## Screening crystals of space group R32 by formation energy

There are 13 crystals of space group R32 to choose from. We want one whose formation energy is -1.746 eV/atom, within 0.100 eV/atom, and we calculate one candidate at a time with PBE in SIESTA 5.4.2. For every candidate, the mean nearest-neighbour distance is already known from earlier calculations. Here they are.

```
candidate,mean nearest-neighbour distance (Å)
Zn5Sn,2.6695
Au5Sb,2.9447
W3P2C,2.3611
Ta3Nb3Ge2,2.6660
YAlO3,2.0306
Ta3P2C,2.4337
Li5Bi,2.9668
Au5Sn,2.9465
MgHfO3,2.0723
Ta3Nb3Pb2,2.7694
Zn5In,2.6622
ScGaO3,2.0191
CdSiO3,1.9162
```

Among crystals of space group R32, a larger mean nearest-neighbour distance has mostly gone with a higher formation energy in earlier results. This helps us decide which candidate to try.

First in line is W3P2C. The calculated formation energy is -0.145 eV/atom. We are above the target, so the next crystal should have a smaller mean nearest-neighbour distance. CdSiO3 fits, with 1.9162 Å, and gives -1.744 eV/atom. This is within the tolerance of the target, so this crystal is the one we were looking for.